We are looking among 12 films that contain strontium for one with an electron affinity of 3.180 eV, give or take 0.070 eV. Candidates are calculated one by one with HSE06@PBE in GPAW. We did not relax the structures in this step. That had already been done with PBE.

For each candidate, the band gap from earlier calculations is listed below.

| candidate | crystal structure | film | band gap (eV) |
|---|---|---|---|
| Sr2ZnCdP2F2(100) | – | 8 Å, Cd at the surface | 1.091 |
| SrCdPbP2(0001) | – | 15 Å, Pb at the surface | 0.827 |
| SrAgSeF(100) | P4/nmm | 4.2 Å | 1.949 |
| SrBr2(100) | Pnma | 17.3 Å | 5.528 |
| BaSr2MgO4(11-20) | – | 8 Å, Mg at the surface | 3.037 |
| BaSrO2(11-20) | R-3m | 9.6 Å | 2.795 |
| SrCdGeTe4(100) | – | 13 Å, Te at the surface | 1.113 |
| SrZnPF(100) | – | 8 Å, Zn at the surface | 2.003 |
| Sr2MgB2O6(100) | C2/m | 4.0 Å | 4.099 |
| SrSnSe2(11-20) | R-3m | 4.4 Å | 2.686 |
| Sr2IBrCl2(11-20) | R3m | 9.6 Å | 4.733 |
| SrCaGe(001) | Pnma | 18.4 Å | 0.419 |

Earlier work on films that contain strontium gives a useful rule of thumb: larger band gap, mostly smaller electron affinity. That is what steers the next pick.

1. The first candidate is SrCdGeTe4(100), and its electron affinity comes out at 4.657 eV.
2. Since the value is too high, we try BaSr2MgO4(11-20), which has a larger band gap of 3.037 eV. Result: 1.933 eV.
3. Linear estimate from the last two results: a band gap of about 2.156 eV. Among the candidates left, SrZnPF(100) is closest (2.003 eV) and gives 2.376 eV.
4. The result is below target, so a smaller band gap is called for. SrAgSeF(100) has 1.949 eV and comes out at 3.148 eV.

This crystal fits the requirement, which wraps up the search after four runs.